### The volume per atom of crystals of space group P6_3/mmc: selection of a crystal with the wanted value

Which of 13 crystals of space group P6_3/mmc has a volume per atom of 8.34 Å³, within 0.60 Å³? Candidates are calculated one after another with PBEsol+D4 in VASP.

The following table gives the mean atomic mass of each candidate, known in advance.

| candidate | mean atomic mass (u) |
|---|---|
| BN | 12.4 |
| MoSe2 | 84.6 |
| Ag | 107.9 |
| MoTe2 | 117.0 |
| Tc | 97.0 |
| C | 12.0 |
| WS2 | 82.7 |
| Hf2S | 129.7 |
| In2Sb | 117.1 |
| MoS2 | 53.4 |
| Re | 186.2 |
| Ni2Si | 48.5 |
| Ge | 72.6 |

In choosing among the candidates, use is made of the observation that, for crystals of space group P6_3/mmc, a higher mean atomic mass mostly goes with a larger volume per atom.

The search starts with MoSe2, for which 19.14 Å³ is obtained. This is too high, so a crystal with a lower mean atomic mass is taken next: BN, with 12.4 u. It gives 8.70 Å³. With two runs made in total, this crystal is identified as the one sought.